### Reaching a chosen change in volume per atom in GaInAs2 (P-4m2) by adjusting the pressure

Using GPAW at the PBEsol level, we search for the pressure that brings the change in volume per atom of GaInAs2 (P-4m2) to -7.492 % within 0.300 %. Within this study, simulations are restricted to 1.5, 3, 4.5 and 6 GPa.

The first run, at 1.5 GPa, gives -2.239 %. An initial calculation at the limit of the range gave a value above the target. Only settings in one direction are therefore left, and 3 GPa follows with -4.314 %. The linear estimate from the last two runs is about 5.3 GPa. At 6 GPa, nearest to it, the result is -7.693 %. The result agrees with the target of -7.492 % within the tolerance, and the search is complete.

In order of execution, the calculations discussed above are as follows.

| pressure (GPa) | change in volume (%) |
|---|---|
| 1.5 | -2.239 |
| 3 | -4.314 |
| 6 | -7.693 |